## Locating a crystal of required band gap among crystals of space group P31m

Problem: from 9 crystals of space group P31m, find a crystal with a band gap of 5.5 eV (tolerance 0.2 eV). The band gap is computed with r2SCAN+D3(BJ) in VASP for one candidate at a time.

The mean atomic mass of each candidate is already known and listed below.

```
candidate,mean atomic mass (u)
Hf3Se5S,106.93
Sn3Se5S,87.01
Pt6Te6SeS5,120.85
Pt6Te6Se5S,131.28
Mg5ZnO6,23.57
Mg3ICl5,41.90
Mg6TeSe5,55.69
Mg3I5Cl,82.54
Ga5InSe9,78.28
```

For crystals of space group P31m, earlier results suggest that a higher mean atomic mass usually comes with a smaller band gap, so the choice follows that trend.

For Sn3Se5S, chosen first, the result is 1.0 eV.

The result is below the target. The next candidate should have a lower mean atomic mass, and Mg3ICl5 (mean atomic mass 41.90 u) gives 5.5 eV.

This crystal is the one sought, and the search ends.